Target band gap of ZrHfSe4 (C2/m) by varying the number of layers

Using GPAW 26.7.0 and PBE+D3(BJ), we sought the number of layers at which the band gap of ZrHfSe4 (C2/m) comes to 0.305 eV, with a tolerance of 0.008 eV. The possible settings are 1, 2, 3 and 4 layers, and no others.

First result: 0.240 eV, at 4 layers. Since the first run was already at an end of the range and came out too low, all remaining settings lie on one side. 2 layers is next and gives 0.310 eV. The target, 0.305 eV, is met within tolerance, and the search ends.